This search uses PBEsol in Quantum ESPRESSO 7.5 to calculate the maximum zone-centre phonon frequency without LO shift of 11 crystals that contain barium, one at a time, until one comes to 705.3 cm⁻¹ within 30.0 cm⁻¹. Each candidate's mean atomic mass is already available. Here they are.

<table>
<tr><th>candidate</th><th>mean atomic mass (u)</th></tr>
<tr><td>BaCd2P2 (P-3m1)</td><td>84.82</td></tr>
<tr><td>BaBr2 (fluorite)</td><td>99.05</td></tr>
<tr><td>BaPb (Cmcm)</td><td>172.26</td></tr>
<tr><td>Ba2ZrSnO6 (P4/mmm)</td><td>58.06</td></tr>
<tr><td>BaSrH4 (P4/mmm)</td><td>38.16</td></tr>
<tr><td>BaSrAsI (R3m)</td><td>106.69</td></tr>
<tr><td>Rb2BaMgP2O8 (P-3m1)</td><td>37.32</td></tr>
<tr><td>Ba2NaBrO6 (Fm-3m)</td><td>47.35</td></tr>
<tr><td>BaCdPF (P4/nmm)</td><td>74.93</td></tr>
<tr><td>Ba2YNbO6 (Fm-3m)</td><td>55.25</td></tr>
<tr><td>BaSe3 (P4/mbm)</td><td>93.56</td></tr>
</table>

Earlier results for crystals that contain barium show that those with a higher mean atomic mass mostly have a lower maximum zone-centre phonon frequency without LO shift, which helps guide the choice. We start with BaCdPF. Its maximum zone-centre phonon frequency without LO shift comes out at 291.1 cm⁻¹. The result is below the target. Moving to a lower mean atomic mass, we try Rb2BaMgP2O8 (37.32 u), which gives 1091.3 cm⁻¹. By a straight line through the two latest points, the target corresponds to a mean atomic mass of about 55.46 u. We pick Ba2YNbO6, at 55.25 u, and get 803.0 cm⁻¹. Using a linear estimate, a mean atomic mass of about 61.33 u should hit the target. The best match left is Ba2ZrSnO6, with 58.06 u, and its result is 708.3 cm⁻¹. This crystal fits the target, and the search ends here.